Setting the mean nearest-neighbour distance of TaSiSnC (P3m1) by adjusting the pressure

The aim of this search is to find the pressure at which the mean nearest-neighbour distance of TaSiSnC (P3m1) reaches 2.17 Å, within 0.01 Å. The question is answered with WC calculations in SIESTA. Only the settings 0, 5, 10, 15 and 20 GPa are available for the runs.

The first calculation, at 20 GPa, gives 2.13 Å.
Pressure usually brings the atoms closer together, as is known from physics. With the current value too low, this fixes the side on which the next setting lies, and 15 GPa was therefore run. Its result was 2.14 Å.
A straight line through the last two results reaches the target at about 0.0 GPa. The nearest available setting is 0 GPa, which gives 2.19 Å.
The last two runs define a straight line that crosses the target at about 6.0 GPa. Of the available settings, 5 GPa is closest, and it yields 2.17 Å.
The value now agrees with the target of 2.17 Å within the tolerance, and the search is complete after four runs.